The task is to find, among 10 crystals of space group Pnnm, a crystal whose volume per atom is 22.64 Å³ within 0.40 Å³. I run LDA in SIESTA for one candidate after another.

Below is the mean atomic mass of all candidates, known before the search.

| candidate | mean atomic mass (u) |
|---|---|
| CaI2 | 98.0 |
| FeSe2 | 71.3 |
| CrSb2 | 98.5 |
| WSb2 | 142.5 |
| Co2C | 43.3 |
| NiAs2 | 69.5 |
| LiAuS2 | 67.0 |
| MoSb2 | 113.2 |
| MgCl2 | 31.7 |
| InSe | 96.9 |

Among crystals of space group Pnnm, earlier results show that a higher mean atomic mass mostly comes with a larger volume per atom. So I use the mean atomic mass to decide which candidate to try.

For NiAs2, the first candidate, I get a volume per atom of 15.85 Å³.

I need a higher value, so I go to a crystal with a higher mean atomic mass. For CrSb2, with 98.5 u, I get 21.13 Å³.

By a straight line through the two latest results, the target should lie at a mean atomic mass near 106.8 u. The remaining crystal closest to this is MoSb2 (113.2 u). Its result is 22.91 Å³.

So this crystal is the one I wanted, and I stop here.